### Finding the biaxial strain in the (0001) plane at which HfTa2WC4 (R3m) reaches a target mean nearest-neighbour distance

At which biaxial strain in the (0001) plane does the mean nearest-neighbour distance of HfTa2WC4 (R3m) come to 2.206 Å, within 0.001 Å? This was determined from r2SCAN calculations in VASP. Only the settings -3, -2, -1 and 0 % are accessible in the present set of runs.

The first run, at -1 %, gives 2.215 Å. At this stage the result was too high. It is known that stretching a crystal usually moves its atoms apart, so -3 % was chosen next, giving 2.197 Å. A straight line through the last two runs reaches the target at about -2.0 %. The nearest available setting, -2 %, gives 2.206 Å. Since this result is within the tolerance, no further runs were needed. In total, the search took three runs.